Which of 16 crystals of four elements has an effective hole mass of 0.68 mₑ, within 0.04 mₑ? To answer this, the candidates are calculated one at a time with LDA in VASP. The structures used here come from an earlier relaxation with PBE+D3(BJ).

Earlier calculations give the minimum direct gap for every candidate. They are listed below.

```
candidate    structure  minimum direct gap (eV)
Bi2PICl2        Pmn2_1                    0.974
ZrGePb2O6         Pmm2                    2.084
ZrHfSn2S8           Pm                    1.038
W3MoSe2S6           Cm                    1.499
W3MoTe4Se4          Cm                    0.849
ZrHf2Se3S3          Cm                    0.642
CuBiAsCl           R3m                    0.576
LuTlAsCl           R3m                    2.136
Zr2PtSnS8         C2/m                    0.794
Ca2CdSnF8         P4mm                    3.081
BaBiS2F         P4/nmm                    0.836
ScSb3Te4Se2         Pm                    0.556
Al3Ga5Se6S2       P3m1                    0.882
Mo3TeSe4S           Cm                    1.121
ZnPbTeSe           R3m                    0.988
BiSb3Te3S3          Cm                    0.361
```

Earlier results for crystals of four elements show that those with a larger minimum direct gap mostly have a larger effective hole mass. This guides the choice. The search starts with Ca2CdSnF8. It gives 3.32 mₑ. This lies above the target. A crystal with a smaller minimum direct gap is tried next: ScSb3Te4Se2, at 0.556 eV. The result is 0.13 mₑ. A linear estimate from the last two results places the target near a minimum direct gap of 0.991 eV. The closest remaining candidate is ZnPbTeSe (0.988 eV). It gives 0.42 mₑ. By a linear estimate, the target needs a minimum direct gap of about 1.375 eV. Among the remaining crystals, W3MoSe2S6 is closest (1.499 eV). It gives 0.70 mₑ. That matches the target. No further crystal needs to be checked.